Search among crystals of four elements for a target formation energy

The question for this part of the work was which of 15 crystals of four elements reaches a formation energy of −1.745 eV/atom, within 0.070 eV/atom. We answered it with LDA calculations in CP2K, one candidate after another. Earlier calculations have already given the mean nearest-neighbour distance for every candidate, and these values are collected in the following table.

| candidate | mean nearest-neighbour distance (Å) |
|---|---|
| ZnCoAsBr (R3m) | 2.2980 |
| La2ZnSnO6 (R-3) | 2.1005 |
| In4SbAs2P (P3m1) | 2.6098 |
| Al5GaPN5 (P3m1) | 1.9240 |
| Zn2Sn2SbP3 (C2) | 2.4122 |
| Na4SeSO8 (F222) | 1.7791 |
| GaInAsN (Pm) | 2.1681 |
| HgGeSb2Te5 (P3m1) | 2.9815 |
| GaTlAsP (R3m) | 2.4248 |
| Si3Ge6SnPb2 (Cm) | 2.4553 |
| CaInAsO (P6_3mc) | 2.2745 |
| Ga3InAs2P2 (P3m1) | 2.4005 |
| Cr2SbIBr2 (Pmm2) | 2.5523 |
| Zr4Te3Se3S2 (P3m1) | 2.6778 |
| CaZnGeBi2 (P-6m2) | 2.7613 |

Earlier results for crystals of four elements show that those with a larger mean nearest-neighbour distance mostly also have a higher formation energy, and this was used to guide the choice of candidates.

We began with Zn2Sn2SbP3 and obtained a formation energy of −0.123 eV/atom. Since the value lay above the target, the next candidate was Na4SeSO8, which has a smaller mean nearest-neighbour distance of 1.7791 Å, and its calculation returned −1.759 eV/atom. This is the crystal that was sought, so the search ended here after two runs.